# Locating a crystal with a given maximum atomic spin moment among crystals that contain gallium

In this exercise, the maximum atomic spin moment of 17 crystals that contain gallium is calculated one candidate at a time, using PBE+U in VASP 6.6.1, until one comes within 0.20 μB of 1.79 μB. The table below lists the volume per atom of every candidate, taken from earlier calculations.

| candidate | structure | volume per atom (Å³) |
|---|---|---|
| GdGa7Ir3 | R-3c | 17.48 |
| Gd2Ga12Pd | P4/nbm | 19.48 |
| Eu2Zn3Ga2Cu12 | R-3m | 15.33 |
| Gd2Ga10Pd | I4/mmm | 19.63 |
| K2Cr2Ga2O7 | P-3m1 | 21.29 |
| Gd3Ga2Co6 | Im-3m | 16.25 |
| GdGa2Pd3 | P6/mmm | 18.40 |
| Gd15Al4Ga | R3 | 28.91 |
| BaGa2Fe2O7 | C2/c | 15.90 |
| GdAl4Ga4Ni4 | I4/mmm | 14.56 |
| Gd3ZnGa8Ag2 | Immm | 19.43 |
| K2GaFeF7 | Imma | 15.22 |
| VGa2Ni3O8 | R-3m | 10.50 |
| Eu3Ga2Co6 | Im-3m | 17.04 |
| Eu2Ga9Ru5 | I4/mmm | 16.70 |
| GaFeNiO4 | Imma | 10.65 |
| SrCr2Ga2O7 | C2/c | 14.66 |

Earlier results for crystals that contain gallium show that those with a larger volume per atom mostly have a larger maximum atomic spin moment, and we use this to guide the choice.

First, Gd2Ga12Pd is calculated, giving a maximum atomic spin moment of 6.94 μB.

Since the value is too high, we try VGa2Ni3O8, whose volume per atom is smaller at 10.50 Å³. The result is 1.77 μB.

That is within the tolerance, so the search ends here after two runs.